**The share of Cl replaced by Br at which AgCl (rock salt) reaches the target volume per atom**

This search looks for the share of Cl replaced by Br at which the volume per atom of AgCl (rock salt) equals 24.6 Å³, with a tolerance of 0.1 Å³. The calculations are done with PBE in the unnamed plane-wave code. The accessible settings are limited to 0, 25, 50, 75 and 100 %.

Starting at 0 %, the calculation returns 22.1 Å³.

A value too low at the extreme setting leaves settings on one side only. Of these, 25 % comes next. Its result is 22.8 Å³.

The last two runs, joined by a straight line, meet the target near 89 %. Of the available settings, 100 % is closest. It gives 24.9 Å³.

With the target between the values at 25 % and 100 %, the search moves to 75 %, which gives 24.2 Å³.

No available setting reaches the target of 24.6 Å³ within the tolerance. It lies between the results for the neighbouring settings 75 % and 100 %. The closer of these is 100 %, which gives 24.9 Å³. By linear interpolation, the target would be reached at about 89 %.